## The pressure at which Zn2SeS (R3m) reaches a target density

We look for the pressure that brings the density of Zn2SeS (R3m) to 4.86 g/cm³ within 0.01 g/cm³, calculating with PET-MAD-S 1.6 in UPET 0.3.1. We can perform runs at 0, 1.5, 3 and 4.5 GPa, but at no other settings.

We begin at 3 GPa, which yields 4.95 g/cm³.

So far the result is too high. It is known that pressure raises the density. The search therefore continues with 0 GPa, and the calculation returns 4.75 g/cm³.

A linear estimate from the last two points puts the target near 1.7 GPa, so the run is made at 1.5 GPa, the closest setting available, and gives 4.85 g/cm³.

That is within the tolerance, and no further run is needed.